Goal: find the biaxial strain in the (0001) plane that brings the minimum direct gap of AlAgS2 (P3m1) to 3.38 eV, give or take 0.02 eV. Method: HISS, code: the unnamed code. We did not relax the structures again here. They come from an earlier relaxation with r2SCAN. Calculations can be done at -3, -1.5, 0, +1.5 and +3 %, and at no other setting.

We start at 0 % and get 3.52 eV. That is too high, and a single run does not tell us which way to go, so we make a second run at +1.5 %. It gives 3.60 eV. A linear estimate from the last two runs points to about -2.6 %. We run at the closest available setting, -3 %, and get 3.19 eV. The linear estimate from the two latest results is about -0.9 %. At -1.5 %, the nearest available setting, the result is 3.39 eV. This is close enough. The answer is -1.5 %, with 3.39 eV.